### Search over share of In replaced by Ga for a target mean nearest-neighbour distance of In2AsN (Pmc2_1)

This search looks for the share of In replaced by Ga at which In2AsN (Pmc2_1) reaches a mean nearest-neighbour distance of 2.3262 Å, within 0.0100 Å. I ran the calculations with PET-OMat-S in UPET 0.3.1. My runs are restricted to a fixed set of settings, namely 0, 25, 50, 75 and 100 %.

I started at 75 % and obtained 2.1597 Å. The value is below the target. To find the direction, I tried 50 %, which gave 2.2031 Å. The value moved the right way, but not enough. The next run, at 25 %, gave 2.2655 Å. From a straight line through the last two runs I expected the target near 1 %. The run at 0 %, the nearest setting, gave 2.3263 Å. The result lies within the tolerance of the target, so no further runs are needed.